At which strain along [001] under uniaxial stress does the transverse strain of Na4LiBr5 (I4/mmm) come to 0.096 %, within 0.020 %? This was determined from PET-MAD-S 1.6 calculations performed in UPET 0.3.1. Runs are available at -1, -0.5, +0.5 and +1 % and at no other settings.

The first calculation, at +0.5 %, gave -0.103 %. The value obtained so far was too low. Since a crystal that is stretched in one direction usually shrinks across it, the next run used -1 %, which gave 0.191 %. From a linear estimate through the last two runs, the target should be reached at roughly -0.52 %. At -0.5 %, the closest accessible setting, the value was 0.091 %. With this value inside the tolerance, the search was concluded.